Using PBEsol in Quantum ESPRESSO 7.5, I looked for the pressure at which the minimum direct gap of BaS (rock salt) equals 1.838 eV to within 0.010 eV. I could only run the calculations at 0, 1.5, 3 and 6 GPa, so the answer has to come from those settings.

My first run, at 3 GPa, gives 1.978 eV. Since the value is too high and one run cannot show the direction, I added a run at 0 GPa. It gives 2.130 eV.

By a straight line through the last two points, the target should lie around 5.8 GPa. At 6 GPa, the nearest setting, the result is 1.834 eV. That result lies within the tolerance, so three runs were all it took.